**The effective hole mass of crystals of space group Cm that contain oxygen and the search for a set value**

Goal: an effective hole mass of 0.901 mₑ, within 0.070 mₑ. Candidates: 11 crystals of space group Cm that contain oxygen. Method: PBEsol in VASP, one candidate per run. The crystal structures were relaxed beforehand with PBE. We already know the band gap of every candidate from earlier calculations. Here they are.

```
candidate    band gap (eV)
Sc3Zn2GaO8           2.549
ZnCdSn2O4            0.986
Ba3PbS2O10           3.388
Na4SiGeS4O2          2.468
Na4SiGeO6            3.179
NaZr2HO5             2.826
ZrTi5N4O6            1.584
BaPbSO5              3.411
BaPb3S2O10           3.415
MgZn3Cd2O6           0.472
Zn2GaIn3O8           0.708
```

In crystals of space group Cm that contain oxygen, band gap and effective hole mass mostly rise together: a larger band gap goes with a larger effective hole mass. Earlier results show this, and we use it here. The first candidate is Zn2GaIn3O8. Its effective hole mass comes out at 0.761 mₑ. This is too low. So the next crystal should have a larger band gap. We take ZnCdSn2O4, with band gap 0.986 eV. It gives 0.943 mₑ. So the search ends with this crystal, close enough to 0.901 mₑ.